A crystal with the wanted band gap among crystals that contain tellurium

Here is how I searched 14 crystals that contain tellurium for a band gap of 1.9 eV, within 0.1 eV. The runs used PBE0@PBE in GPAW 26.7.0, one candidate at a time. The structures were relaxed with PBEsol before these calculations.

Each candidate's mean atomic mass was already available:

| candidate | structure | mean atomic mass (u) |
|---|---|---|
| ZnHg2Te3 | C2 | 141.56 |
| RbYTe2 | R-3m | 107.39 |
| ZnBeTeSe | R3m | 70.24 |
| NaTlSb2Te4 | C2/m | 122.66 |
| MoTeO6 | I4/m | 39.94 |
| LiGaTe2 | I-42d | 82.97 |
| Pb5Te2Se3 | C2/m | 152.81 |
| Zn6Te4SeS | P-4m2 | 84.48 |
| Pb4TeS3 | Cm | 131.57 |
| CsYTe2 | R-3m | 119.25 |
| Be2Cd4Te5Se | Pmm2 | 98.72 |
| KYTe2 | R-3m | 95.80 |
| Zn2CdTe3 | P6_3mc | 104.33 |
| K4TeSe | P4/mmm | 60.49 |

Among crystals that contain tellurium, a higher mean atomic mass mostly goes with a smaller band gap. That guides the choice here.

I started with RbYTe2, which gave 2.7 eV. Too high. Next was ZnHg2Te3, with a higher mean atomic mass of 141.56 u. The result was 1.4 eV. A linear estimate from the last two results points to a mean atomic mass near 128.42 u. The closest remaining candidate is Pb4TeS3 (131.57 u). The result was 1.9 eV. That matches 1.9 eV within the tolerance. This is the one. It took three runs.